**Which of the crystals of space group Pm has the wanted maximum zone-centre phonon frequency without LO shift**

Goal: among 10 crystals of space group Pm, find one whose maximum zone-centre phonon frequency without LO shift is 575.77 cm⁻¹ within 20.00 cm⁻¹. Calculations use PBEsol in the unnamed plane-wave code, one crystal at a time.

Earlier calculations provide the following values of mean nearest-neighbour distance for the candidates.

```
candidate    mean nearest-neighbour distance (Å)
LaLuY2O6                                    2.25
HfTi2WSi4                                   2.48
Al2In2SbAs3                                 2.54
HfSi7C8                                     1.89
HfSi4GeN8                                   1.76
Ga4SeS3                                     2.34
In4SeS3                                     2.54
Al4SeS3                                     2.32
Ti2NiPdSi4                                  2.40
ZrHfTi2Si4                                  2.52
```

We use a trend from earlier results for crystals of space group Pm: where the mean nearest-neighbour distance is larger, the maximum zone-centre phonon frequency without LO shift is mostly lower. First candidate: HfSi7C8, with 880.11 cm⁻¹. Since the result is too high, the next candidate has a larger mean nearest-neighbour distance: LaLuY2O6, at 2.25 Å, giving 575.77 cm⁻¹. This crystal fits, and the search is done after two runs.